Among 10 films with (010) faces, we look for one with an ionisation energy of 5.2 eV ± 0.1 eV. Candidates are calculated one by one with PBEsol in Quantum ESPRESSO 7.5.

The mean nearest-neighbour distance of each candidate is known from earlier calculations and listed below.

```
candidate       crystal structure    film  mean nearest-neighbour distance (Å)
Y2Si2O7(010)               P2_1/c  10.8 Å                                 1.73
HfO2(010)                P2_12_12   5.1 Å                                 1.96
Li2TaNbO6(010)               Amm2  13.1 Å                                 1.88
La2S2O(010)                  Pnma   4.1 Å                                 2.47
Zn2Cd3S5(010)                  Cm   7.9 Å                                 2.36
SnSiO4(010)                  Cmmm  16.1 Å                                 1.84
GaIn3N4(010)                   Cm   3.4 Å                                 1.94
HfSiO4(010)                  Cmmm   9.8 Å                                 1.85
SiGeO4(010)                    Pc  14.1 Å                                 1.65
Pb2TeS(010)                  C2/m   4.4 Å                                 2.77
```

The choice uses a trend from earlier results for films with (010) faces: where the mean nearest-neighbour distance is larger, the ionisation energy is mostly lower.

Zn2Cd3S5(010) is calculated first and gives 6.0 eV. The value exceeds the target, so the choice moves to a larger mean nearest-neighbour distance. La2S2O(010) (2.47 Å) gives 5.2 eV. This matches the target of 5.2 eV, so this crystal is the one sought. The search ends after two runs.